## Screening crystals that contain niobium for a target density of states near the Fermi level

This search looks among 14 crystals that contain niobium for one with a density of states near the Fermi level of 0.36 states/eV per atom, within 0.02 states/eV per atom. Candidates are calculated one by one with PBEsol in GPAW.

We start from known values of the mean nearest-neighbour distance. Earlier calculations give them for all candidates, as listed below.

```
candidate,mean nearest-neighbour distance (Å)
Ta2Nb2VN5 (P-6m2),2.178
NbVPC (P-6m2),2.211
TiNb3Al2C2 (P3m1),2.322
NbFePb2O6 (P4/mmm),2.104
NbCoO4 (Cmmm),1.912
TiTaNbC3 (P3m1),2.192
ZrNbW (Imma),2.852
TaNb2PdSi4 (Pm),2.545
NbMoN2 (Pnnm),2.179
ScNbGa2 (P4/mmm),2.850
ScTaNb2Mn2 (Imm2),2.633
NbV2WSi4 (Pmm2),2.550
TaNbN2 (P3m1),1.968
Hf2Nb3SiCN3 (Imm2),2.230
```

We choose candidates using a trend in earlier results for crystals that contain niobium. In these, the density of states near the Fermi level is mostly higher when the mean nearest-neighbour distance is larger. The search begins with Ta2Nb2VN5. Its density of states near the Fermi level is 0.11 states/eV per atom. This is under the target. Next is TaNb2PdSi4, with a larger mean nearest-neighbour distance of 2.545 Å. The result is 0.42 states/eV per atom. This is too high, so the next candidate has a smaller mean nearest-neighbour distance: TiNb3Al2C2, with 2.322 Å. It gives 0.38 states/eV per atom. The result is close enough to the target of 0.36 states/eV per atom. This crystal is the answer, found after three runs.